# Finding the strain along [1-100] under uniaxial stress that gives AlP (wurtzite) a chosen mean nearest-neighbour distance

The task is to find the strain along [1-100] under uniaxial stress at which the mean nearest-neighbour distance of AlP (wurtzite) reaches 2.370 Å, within 0.001 Å. Calculations with PBEsol in VASP answer it. Settings are fixed in advance. They are -2, -1, 0, +1 and +2 %, and runs are possible at these only.

A first calculation at 0 % gives 2.367 Å.

The value so far is too low. It is known that stretching a crystal usually moves its atoms apart. The next setting is therefore +1 %. It gives 2.369 Å. This lies within the tolerance. The search took two runs.